Search over strain along a shortest lattice vector under uniaxial stress for a target band gap of Bi2S3 (single layer)

For Bi2S3 (single layer), the question was at which strain along a shortest lattice vector under uniaxial stress its band gap would equal 2.13 eV, within 0.03 eV. It was answered with GLLB-SC calculations run in GPAW. All crystal structures came from an earlier relaxation with PBE. Runs were possible only at 0, +1.5, +3 and +6 %.

The first run, at 0 %, gave 2.23 eV.

Starting from an extreme setting gave a value that was too high. With every remaining setting on one side, +1.5 % was tried next, and the result was 2.15 eV.

This met the target within the tolerance. In all, two runs were made.